We look for a crystal with a formation energy of −1.195 eV/atom, allowing 0.100 eV/atom, among 11 crystals that contain hafnium. One candidate at a time is calculated with PBEsol in VASP 6.6.1.

Earlier calculations give the volume per atom for every candidate, as listed below.

| candidate | structure | volume per atom (Å³) |
|---|---|---|
| Hf4Al2CO | P-3m1 | 15.7 |
| Hf5Ga3 | P6_3/mcm | 19.0 |
| Zr2Hf2Si3GeO16 | P-4m2 | 11.0 |
| HfNbN2 | P3m1 | 13.7 |
| Hf4Al6CuAu | C2/m | 16.6 |
| HfTi3O8 | I-42m | 10.0 |
| MgHfO3 | Cmce | 11.9 |
| Hf3Ti5N8 | P2/m | 10.1 |
| Hf4AlGa3 | Pmmm | 17.8 |
| HfV3N4 | Cmmm | 9.3 |
| Hf2AlC | Imm2 | 15.2 |

Earlier data on crystals that contain hafnium show a tendency that helps here. Those with a larger volume per atom mostly also have a higher formation energy, and the next candidate is chosen accordingly.

We begin with Hf5Ga3. Its formation energy comes out as −0.480 eV/atom.

Since the result lies above the target, we turn to a crystal with a smaller volume per atom. This is Hf4Al6CuAu, at 16.6 Å³, and it gives −0.505 eV/atom.

That is too high, so the next candidate has a smaller volume per atom: Hf2AlC, with 15.2 Å³. It gives −0.288 eV/atom.

With Hf2AlC the value moved away from the target. The volume per atom is a useful guide but not a complete one, so we continue. Since the result lies above the target, we turn to a crystal with a smaller volume per atom. This is MgHfO3, at 11.9 Å³, and it gives −3.241 eV/atom.

Joining the last two results by a straight line, the target falls at a volume per atom of roughly 14.2 Å³. Among those left, HfNbN2 with 13.7 Å³ is nearest, and its result is −1.140 eV/atom.

With this result the search is complete, and this is the crystal that was looked for.